### Selection from crystals of space group P-3m1 by Debye temperature

From 10 crystals of space group P-3m1, a crystal with a Debye temperature of 367.89 K, within 10.00 K, is to be found. Candidates are calculated singly with SevenNet-l3i5 in SevenNet 0.13.0. From previous calculations, the mean nearest-neighbour distance is available for each candidate. These values are given below.

| candidate | mean nearest-neighbour distance (Å) |
|---|---|
| HfTiVN3 | 2.1329 |
| ScGa2InSe6 | 2.5890 |
| ScGa2InO6 | 2.0013 |
| ScGa2InS6 | 2.4718 |
| ZnCu2SiO4 | 1.8797 |
| CrCoTe2 | 2.6955 |
| MnNi9Pt2 | 2.5352 |
| ScGaCu2O4 | 1.9056 |
| ScInCu2O4 | 1.9262 |
| CoAgAs2 | 2.4693 |

For crystals of space group P-3m1, earlier calculations indicate that the Debye temperature is mostly lower where the mean nearest-neighbour distance is larger. Candidates are selected with this in mind.

First, HfTiVN3 is calculated. Its Debye temperature is 521.11 K. This is too high, so a crystal with a larger mean nearest-neighbour distance is taken next: MnNi9Pt2, with 2.5352 Å. It gives 365.64 K. The search among the crystals ends here, since this one fulfils the condition.